Tuning the mean nearest-neighbour distance of SrHfMo2P6 (Pma2) by biaxial strain in the (001) plane

Goal: find the biaxial strain in the (001) plane at which SrHfMo2P6 (Pma2) has a mean nearest-neighbour distance of 2.496 Å, within 0.001 Å. We use PBEsol calculations in GPAW 26.7.0. The data set covers 0, +0.5, +1 and +1.5 % and no other settings.

We start at 0 %. This gives 2.477 Å.

The last value was too low. It is known that stretching a crystal usually moves its atoms apart. The next run therefore uses +0.5 %, and the result is 2.483 Å.

By a straight line through the last two points, the target lies at about +1.58 %. Nearest setting: +1.5 %. Result: 2.496 Å.

The result is within the tolerance, so no further run is needed.